I want the share of Bi replaced by P that brings the lattice parameter c of Ca4BiSbO (I4mm) to 16.1598 Å, within 0.0200 Å, and I find it through SevenNet-0+D3(BJ) calculations in SevenNet. Runs are possible at 0, 33.3, 66.7 and 100 %, and at no settings outside this list.

Starting at 33.3 %, I get 16.0562 Å. That is too low, and one run does not tell me which way to go, so I make a second run at 100 %. It gives 15.8623 Å.

The last step went the wrong way, so I run at 0 %, on the other side. It gives 16.1697 Å. With that, the target is met and no further runs are needed.